Calculations with PBE in VASP 6.6.1 tell us at which biaxial strain in the (001) plane the density of Sr2NbRuO6 (I4/m) equals 6.065 g/cm³ within 0.006 g/cm³. Only the settings -1.5, -1, -0.5 and 0 % are available for a run, and the search stays within them.

Starting at 0 %, we find 6.026 g/cm³. So far the value is too low. We know that stretching a crystal usually lowers its density. This points to −0.5 % as the next setting, and it yields 6.065 g/cm³. The search ends here, since the result matches 6.065 g/cm³ within the tolerance.